We search 10 crystals that contain zirconium for an effective electron mass of 0.350 mₑ, within 0.080 mₑ, and calculate the effective electron mass for one candidate at a time with WC in SIESTA 5.4.2. We first relax all structures with PBEsol and then carry out the calculations on them.

Earlier calculations supply the band gap for all candidates, and I list them here.

```
candidate                  band gap (eV)
KLaZrHfO6 (F-43m)                    2.6
BaZrO3 (cubic perovskite)            3.1
Sr3ZrHfO7 (I4mm)                     3.2
Sr2ZrHfO6 (Pmm2)                     3.4
ZrGe2N4 (R3m)                        0.8
BaSrZr2O6 (Fm-3m)                    3.1
Ba3ZrSn2O9 (P4/mmm)                  1.3
ZrTiO4 (Pnc2)                        3.1
ZrHgS3 (R-3c)                        0.7
ZrSnPb2O6 (I4mm)                     2.3
```

Earlier results for crystals that contain zirconium show that those with a larger band gap mostly have a larger effective electron mass. I use this to guide the choice.

For the first candidate, ZrGe2N4, we obtain 0.148 mₑ.

The value falls short of the target. We therefore try ZrSnPb2O6, which has a larger band gap of 2.3 eV, and obtain 0.319 mₑ.

The result falls within the tolerance, so this is the crystal the search is after.